Target: density of 6.74 g/cm³ for Sr2IrS2O2 (I4/mmm), within 0.02 g/cm³. Setting to vary: pressure. Calculations with PBEsol in Quantum ESPRESSO. We can compute at 0, 2.5, 5 and 7.5 GPa and at no other settings.

First run at 0 GPa: 6.41 g/cm³. Value too low at this point. Pressure raises the density, so we try 5 GPa next. The run gives 6.75 g/cm³. This is within the tolerance of the target. The search ends. Interpolating between runs, exactly 6.74 g/cm³ would come at about 4.85 GPa.